# Selecting from films with (100) faces by ionisation energy

We now ask which of 15 films with (100) faces has an ionisation energy of 8.4 eV, within 0.2 eV, calculating the ionisation energy for one candidate at a time with PBEsol in VASP 6.6.1. Before starting, we list the mean nearest-neighbour distance of each candidate, which is known from earlier calculations.

```
candidate,crystal structure,film,mean nearest-neighbour distance (Å)
Zn4CdSe5(100),I-4m2,6.1 Å,2.4271
TiO2(100),C2/m,11.6 Å,1.8441
Ga3As2N(100),Imm2,3.7 Å,2.0413
Cu2NCl(100),C2,4.7 Å,1.9550
Sr2HfTiO6(100),I4/m,8.4 Å,2.0375
AlGa2In2As5(100),Imm2,6.2 Å,2.5016
YTaO4(100),P2_1,5.1 Å,1.9692
MgCdF4(100),Cmmm,13.9 Å,2.0282
Zn5TeSe2S2(100),Imm2,4.0 Å,2.3165
SiGeO4(100),P-42_1m,6.5 Å,1.7650
TaNO(100),C2/m,6.2 Å,1.9541
MgTa2O6(100),P4_2/mnm,9.5 Å,1.9213
Ga2InSb2P(100),I-4m2,8.5 Å,2.5345
Ca4SbPO(100),I4mm,9.1 Å,2.5268
GeSnO4(100),I-4m2,5.8 Å,1.8855
```

Within films with (100) faces, earlier results show that a lower ionisation energy is mostly found together with a larger mean nearest-neighbour distance, and we let this guide the choice.

For the first candidate, MgTa2O6(100), the ionisation energy comes to 8.1 eV. As the last result is too low, we pick TiO2(100), whose mean nearest-neighbour distance of 1.8441 Å is smaller, and find 6.1 eV. Contrary to the rule of thumb, TiO2(100) took us further from the target, which shows that the mean nearest-neighbour distance does not decide everything. The search goes on. Since the value is too low, the search turns to a smaller mean nearest-neighbour distance, choosing SiGeO4(100) (1.7650 Å). It gives 8.5 eV. With this result inside the tolerance, we have found the crystal we were looking for.